We determine at what pressure the density of LuTaO4 (P-4m2) comes to 10.465 g/cm³ within a tolerance of 0.020 g/cm³. The calculations are carried out with PBE in VASP. Within the present set of calculations, the setting can take only the values 0, 3, 6 and 9 GPa, and values in between are not accessible.

A first calculation at 9 GPa gives a value of 10.793 g/cm³. As the current result is too high and pressure raises the density, the search continues on the side this indicates, with 3 GPa. That run gives 10.479 g/cm³. With 10.479 g/cm³ at 3 GPa, the target of 10.465 g/cm³ is met, and the search ends after two runs.